At which biaxial strain in the (001) plane does the volume per atom of GaNi2Bi (Pmn2_1) come to 16.18 Å³, within 0.02 Å³? We answer this with calculations using MACE-MPA-0 in MACE 0.3.16. The setup permits runs at -1.6, -0.8, 0, +0.8 and +1.6 %. No intermediate or further settings enter the calculation.

We start at 0 % and obtain 16.25 Å³. The current value is too high. Since stretching a crystal usually gives it more volume, the search moves to -1.6 %, which gives 16.13 Å³. The last two runs define a line that meets the target at roughly -0.93 %. We take the nearest setting, -0.8 %, and get 16.18 Å³. That meets the tolerance, so no further run is needed.